This section determines, by PBE+D3(BJ) calculations in VASP, the biaxial strain in the (0001) plane that brings the strain normal to the plane of Li2TiWF12 (R-3m) to -2.07 % with a tolerance of 0.20 %. Calculations can be run only at the following settings: -3, -1.5, +1.5 and +3 %.

The search begins at -3 %, where the value is 1.78 %. The value so far is too high. Since a crystal that is stretched in a plane usually gets thinner across it, the next setting lies on the side this indicates, and -1.5 % gives 0.90 %. A straight line through the last two runs reaches the target at about +3.6 %. The nearest available setting is +3 %, which gives -2.07 %. That lies within tolerance of the target of -2.07 %, and the search stops after three runs.